Question: which of 10 crystals of space group Cm has a band gap of 1.28 eV, within 0.10 eV? The band gap is calculated with TPSS in VASP 6.6.1, one candidate at a time. The calculations used structures previously relaxed with r2SCAN.

For all candidates the mean atomic mass is available in advance, as listed below.

\begin{tabular}{lr}
\hline
candidate & mean atomic mass (u) \\
\hline
Al5Ga3Sb3As5 & 67.75 \\
Zr2TiGeO8 & 35.91 \\
MgZnCd2S4 & 55.34 \\
Zr3Hf3N4O6 & 60.07 \\
Al5Ga3As8 & 58.97 \\
W2Si3Ge & 87.43 \\
Sc3AlInN5 & 34.67 \\
WMoAsP3 & 74.61 \\
WMoP3N & 64.45 \\
SiPb2C & 113.62 \\
\hline
\end{tabular}

For crystals of space group Cm, earlier results indicate that the band gap is mostly smaller when the mean atomic mass is higher. This is used to select candidates.

WMoP3N is taken first. Result: 0.00 eV. The value is below the target. The next candidate, Sc3AlInN5, has a lower mean atomic mass (34.67 u) and gives 1.26 eV. With a deviation from 1.28 eV inside the tolerance, this crystal is the one sought.